## Finding a crystal with a chosen transverse speed of sound among crystals of space group Cmcm that contain oxygen

Our task is to find, among 12 crystals of space group Cmcm that contain oxygen, a crystal with a transverse speed of sound of 2.27 km/s, within 0.07 km/s. Each candidate gets its own rigid-ion Morse calculation in LAMMPS.

The table gives the mean atomic mass of each candidate, which we know from the start:

```
candidate	mean atomic mass (u)
Li4SnO4	23.4
Al2SnO5	31.6
ZnGe2O5	36.3
BaSr2O3	60.1
MgGe2O5	31.2
BaCaZr2O6	45.6
Li4SiO4	13.3
BaSrZrO4	54.3
MgZr2O5	35.8
Sc2SnO5	36.1
ZrAl2O5	28.1
Ba2SrO3	68.4
```

Among crystals of space group Cmcm that contain oxygen, a higher mean atomic mass mostly goes with a lower transverse speed of sound, judging by earlier results. That guides our choice here.

The first candidate is Li4SnO4, which gives 3.16 km/s. That is too high, so we pick a crystal with a higher mean atomic mass: BaCaZr2O6, at 45.6 u, which gives 4.12 km/s. For BaCaZr2O6, the value drifts away from the target, which tells us mean atomic mass is not the only thing that counts. We carry on with the search. Since we're above the target, we try Ba2SrO3, with its higher mean atomic mass of 68.4 u. It gives 2.25 km/s. This crystal meets 2.27 km/s, and we need to look no further.